One at a time, 12 crystals that contain hafnium are calculated with PBE+D3(BJ) in VASP 6.6.1 until one shows a band gap of 1.136 eV, within 0.090 eV.

The table below summarises the mean nearest-neighbour distance of the candidates, known from earlier calculations.

| candidate | structure | mean nearest-neighbour distance (Å) |
|---|---|---|
| HfTiBr2N2 | P2_1/m | 2.24 |
| ZrHf3Te3Se5 | Pm | 2.71 |
| HfTiAs2Br2 | Pm | 2.59 |
| HfCl2F2 | Cmmm | 2.18 |
| Zr2Hf2SnS10 | P-3m1 | 2.55 |
| Hf3SnO8 | P-3m1 | 2.10 |
| HfTiI8 | C2 | 2.71 |
| Hf5SeS9 | P3m1 | 2.54 |
| Hf3Ta2Se8S2 | Cm | 2.58 |
| Zr3HfSe8 | Pmm2 | 2.60 |
| HfMoSe4 | P2/m | 2.58 |
| ZrHf2Se2S4 | C2/m | 2.56 |

The choice is guided by earlier results for crystals that contain hafnium: in these, a larger mean nearest-neighbour distance mostly comes with a smaller band gap.

1. For Zr3HfSe8, the first candidate, the result is 0.671 eV.
2. With the result below the target, Hf5SeS9 is chosen for its smaller mean nearest-neighbour distance of 2.54 Å. It gives 0.406 eV.
3. Against expectation, Hf5SeS9 led away from the target, so factors besides the mean nearest-neighbour distance matter. The search continues nonetheless. Next, because the value is too low, comes HfTiBr2N2, whose mean nearest-neighbour distance of 2.24 Å is smaller. Its result is 1.124 eV.

Since this is within the tolerance of the target value, this crystal is the one that was looked for, found after three runs.